I ask at which strain along [110] under uniaxial stress the volume per atom of TaP (I4_1md) reaches 15.58 Å³, within 0.01 Å³, and answer this with PET-OMAD-S calculations in UPET. For this question I was limited to -0.8, 0, +0.8 and +1.6 %.

I begin at 0 %, where I find 15.45 Å³. At this point my result was too low. It is known that stretching a crystal usually gives it more volume, so the next setting I chose was +1.6 %, and it yielded 15.58 Å³. This is close enough to 15.58 Å³ to meet the tolerance, and I stopped there.